The target is a Fermi velocity of 7.139 ×10⁵ m/s for AlCuAgPt (Pmmm), with a tolerance of 0.007 ×10⁵ m/s. The setting to be varied is the strain along [001] under uniaxial stress. All runs use PBE in VASP. The choice of setting is limited. A run can be made at 0, +1.2, +2.4 and +3.6 % only.

The search starts at 0 %, which gives 6.993 ×10⁵ m/s. The value from the first run is too low. That run used the outermost setting, so nothing lies further in that direction. We therefore turn to +1.2 %, and obtain 7.086 ×10⁵ m/s. Drawing a straight line through the last two points, we expect the target near +1.9 %. The run at +2.4 %, the nearest setting, gives 7.108 ×10⁵ m/s. On a linear estimate, the target lies at about +4.1 %. The nearest setting we can use is +3.6 %. There the value is 7.140 ×10⁵ m/s. The result is close enough to 7.139 ×10⁵ m/s. The search is complete after four runs.